Searching crystals of space group P3m1 for a target transverse speed of sound

Which of 11 crystals of space group P3m1 has a transverse speed of sound of 1.6 km/s, within 0.1 km/s? Each candidate is calculated in turn. The calculations use PET-OMat-S in UPET. The table below shows the volume per atom for each candidate. These values come from earlier calculations.

| candidate | volume per atom (Å³) |
|---|---|
| VGaC2 | 12.2 |
| GaNiCu | 12.6 |
| NbVC | 12.6 |
| AlAgS2 | 18.7 |
| Ta2W3CN4 | 10.7 |
| NiAuPdSn | 18.6 |
| NiAuSnBi | 21.6 |
| MgPb2Se2S | 25.8 |
| VW3N4 | 11.6 |
| Y4AlInN6 | 16.7 |
| Hg2TeSe | 33.9 |

The candidates are crystals of space group P3m1. For such crystals of space group P3m1, earlier results link a larger volume per atom with a lower transverse speed of sound in most cases. The choice relies on this link. The search starts with Hg2TeSe. The result is 1.3 km/s. This lies below the target. The search moves to a smaller volume per atom. The candidate is NiAuSnBi (21.6 Å³), and it gives 1.6 km/s. The target is met by NiAuSnBi, with 1.6 km/s. In all, two runs were made.